The minimum direct gap of NaInCl4 (R-3m) is to be brought to 2.67 eV, within 0.01 eV. The required pressure is found by runs with PBEsol, done in GPAW. Only the settings 0, 1.5, 3 and 4.5 GPa are available for runs.

The first run is made at 0 GPa. It gives 2.37 eV. Too low a value was returned by the first run. That run had been made at an extreme setting. For this reason the remaining candidates all lie on one side, and 3 GPa is taken next. The result is 2.58 eV. A straight line through the last two runs reaches the target at about 4.3 GPa. The nearest available setting is 4.5 GPa. It gives 2.67 eV. The target of 2.67 eV is therefore reached within the tolerance. The search stops here.

A summary of every run is given in the following table, in the order of calculation.

| pressure (GPa) | minimum direct gap (eV) |
|---|---|
| 0 | 2.37 |
| 3 | 2.58 |
| 4.5 | 2.67 |